Screening crystals that contain aluminium by band gap

The task is to find which of 11 crystals that contain aluminium has a band gap of 1.87 eV, give or take 0.10 eV. Each candidate is calculated in turn with WC, using SIESTA 5.4.2.

Earlier calculations already provide the mean nearest-neighbour distance of each candidate, as listed below.

| candidate | structure | mean nearest-neighbour distance (Å) |
|---|---|---|
| LaYAl2O6 | Imm2 | 1.985 |
| AlGa2InO6 | R3 | 1.943 |
| AlCu3 | I4/mmm | 2.551 |
| Al3Ga | Cmmm | 2.834 |
| Y3AlN4 | R-3m | 2.326 |
| AlAgTe2 | I-42d | 2.666 |
| Sc2AlN3 | I4/mmm | 2.104 |
| AlIn3P3N | P3m1 | 2.354 |
| AlNiAg3 | Cm | 2.713 |
| Al2Ni2CuAg5 | Pm | 2.637 |
| AlIn5N6 | P31m | 2.055 |

Among crystals that contain aluminium, a larger mean nearest-neighbour distance has mostly gone together with a smaller band gap in earlier results, and the search makes use of this.

1. For Sc2AlN3, tried first, the band gap is 0.17 eV.
2. To bring the value up toward the target, we take LaYAl2O6, with a smaller mean nearest-neighbour distance of 1.985 Å. Its result is 4.06 eV.
3. A linear estimate from the two latest results suggests a mean nearest-neighbour distance of roughly 2.052 Å. Among those not yet tried, AlIn5N6 is nearest, with 2.055 Å. Its result is 0.29 eV.

No crystal turns up at the end of this search. What the calculations have shown, combined with the rule used to pick candidates, is that the right mean nearest-neighbour distance should fall between 1.985 Å and 2.055 Å. None of the candidates still untested has a value in that interval. Among the three runs carried out, AlIn5N6 came nearest, at 0.29 eV.